**Tuning the lattice parameter a of NaLaZr2O6 (P4/mmm) by pressure**

The pressure required for NaLaZr2O6 (P4/mmm) to have a lattice parameter a of 4.0183 Å, within a tolerance of 0.0060 Å, is found through a series of MACE-MPA-0 calculations in MACE 0.3.16. Runs can be carried out at 0, 4, 8, 12 and 16 GPa, and at no other setting.

The search begins at 4 GPa, where the result is 4.1014 Å.

Physical reasoning fixes the next step. The present value is too high, and pressure usually shortens the lattice parameters, so the search continues with 12 GPa, giving 4.0413 Å.

A straight line through the last two runs reaches the target at about 15.1 GPa. The nearest available setting is 16 GPa, which gives 4.0145 Å.

This value lies within the tolerance of the target, so the search stops here.